Among 10 crystals of space group Pmn2_1, one with a density of 5.43 g/cm³ within 0.10 g/cm³ is sought. Stillinger-Weber calculations in LAMMPS 22 Jul 2025, one candidate at a time. Already known mean atomic mass per candidate:

| candidate | mean atomic mass (u) |
|---|---|
| Hg2SeS | 128 |
| Zn2TeSe | 84 |
| CdZnS2 | 60 |
| HgCdTe2 | 142 |
| Cd2TeSe | 108 |
| Zn2SeS | 60 |
| ZnCdTe2 | 108 |
| Hg2TeS | 140 |
| Cd2SeS | 84 |
| Cd2TeS | 96 |

The search is guided by earlier results for crystals of space group Pmn2_1: where the mean atomic mass is higher, the density is mostly higher as well.

For Hg2TeS, the first candidate, density is 8.02 g/cm³.

The result is too high, which points to a lower mean atomic mass. The next candidate is therefore Zn2TeSe, with a mean atomic mass of 84 u, and it gives 5.47 g/cm³.

Close enough to 5.43 g/cm³, so this is the crystal sought.